To locate the biaxial strain in the (0001) plane that brings the volume per atom of Hf2V (P-3m1) to 19.99 Å³ (tolerance 0.04 Å³), we carried out a series of PBE calculations with SIESTA. Calculations are available only at the following settings: -2, -1, 0, +1 and +2 %.

An initial calculation at 0 % yields 19.80 Å³.

Because stretching a crystal usually gives it more volume, a value that is too low indicates on which side the target lies. The next run was therefore made at +1 % and yielded 20.01 Å³.

With the target of 19.99 Å³ reproduced within the tolerance, the search is complete.